Screening crystals that contain aluminium for a target minimum direct gap

Among 14 crystals that contain aluminium, a crystal with a minimum direct gap of 2.87 eV, within 0.10 eV, was sought. Candidates were calculated one after another with r2SCAN+D4 in VASP. The crystal structures had been relaxed with PBE+D3(BJ) before these calculations were made.

The search made use of the mean atomic mass, known for every candidate, as listed in the following table.

```
candidate          mean atomic mass (u)
Al2SeS (P-6m2)                       41
MgAl2S4 (R-3m)                       30
Al2Se3 (P-3m1)                       58
Al2SeS (R3m)                         41
AlB3N4 (Pmm2)                        14
Al2Ga2Se3S (P3m1)                    58
ZnAl2SiO6 (P-3m1)                    24
AlOF (Pmmn)                          21
Al4TeSe2S (R3m)                      53
Al4TeSeS2 (P3m1)                     47
AlBN2 (R3)                           16
AlB3P4 (Imm2)                        23
AlB5N6 (P-62m)                       14
AlInSe3 (Cm)                         76
```

For crystals that contain aluminium, a higher mean atomic mass had mostly coincided with a smaller minimum direct gap in earlier results, so candidates were selected with this in mind.

Starting with AlInSe3, the minimum direct gap was found to be 1.69 eV. Since the result was too low, the next candidate was chosen with a lower mean atomic mass. This was Al2Se3 (58 u), which gave 1.47 eV. With Al2Se3, the value moved further from the target, against expectation. This indicated that other factors besides the mean atomic mass played a part, and the search continued. To bring the value up, the search moved to a lower mean atomic mass: Al2SeS (R3m), with 41 u, gave 2.82 eV. It was thus the crystal the search had aimed at, and no further candidates were examined.